# Search over share of Ca replaced by La for a chosen volume per atom of Ca (fcc)

The question was at which share of Ca replaced by La the volume per atom of Ca (fcc) would be 38.80 Å³, with a tolerance of 0.30 Å³. It was answered by runs with PBEsol in SIESTA. The available settings were limited to 0, 25, 50, 75 and 100 %, and no runs were made at other values.

The first run, at 50 %, gave 36.86 Å³. The result was too low, and by itself it could not show the direction to take. A run at 75 % followed and gave 35.39 Å³. From the last two runs, a linear estimate placed the target at roughly 17 %. The nearest setting available was 25 %, which gave 38.80 Å³. The result lay within the tolerance around the target of 38.80 Å³, so no further run was made.